Here I determine, with PBEsol calculations in the unnamed code, the pressure at which AlCu2Au (Heusler) has a lattice parameter a of 5.95 Å within 0.01 Å. The available settings are 0, 2.5, 5 and 7.5 GPa, and I have no runs between them.

I start at 7.5 GPa, which gives 5.92 Å. Because pressure usually shortens the lattice parameters and the current value is too low, the next setting to try is 2.5 GPa. It gives 5.98 Å.

The last two runs, joined by a straight line, point to about 5.0 GPa. I take 5 GPa as the nearest setting and obtain 5.95 Å. That is close enough to the target of 5.95 Å, and the search ends here.